Among 10 films that contain vanadium, one with a density of states near the Fermi level of 0.822 states/eV per atom within 0.010 states/eV per atom is searched for. Each candidate is calculated in turn with PBE using VASP.

From previous calculations, the mean nearest-neighbour distance is available for each candidate. These values are given below.

```
candidate,crystal structure,film,mean nearest-neighbour distance (Å)
V3CN2(10-10),P-3m1,5.1 Å,1.8730
VO2(001),P4_2/mnm,7.1 Å,1.8364
VAu4(110),I4/m,13.8 Å,2.8136
Ti3VCN(100),Imm2,8.1 Å,2.0080
VWCN(11-20),R3m,6.1 Å,1.9492
V2SeO3(100),–,"9 Å, Se at the surface",1.9460
V3Cr2B10(11-20),–,"8 Å, Cr at the surface",1.8958
VP(10-10),NiAs type,8.1 Å,2.3470
TiVW2N2(100),Imm2,8.4 Å,2.0584
Ta4V2C3(10-10),–,"8 Å, V at the surface",2.1149
```

For films that contain vanadium, earlier calculations indicate that the density of states near the Fermi level is mostly higher where the mean nearest-neighbour distance is larger. Candidates are selected with this in mind. VWCN(11-20) is calculated first, giving 0.497 states/eV per atom. The result is too low. VP(10-10), whose mean nearest-neighbour distance is larger at 2.3470 Å, follows and gives 0.827 states/eV per atom. This crystal is therefore the one that was sought, and the search ends.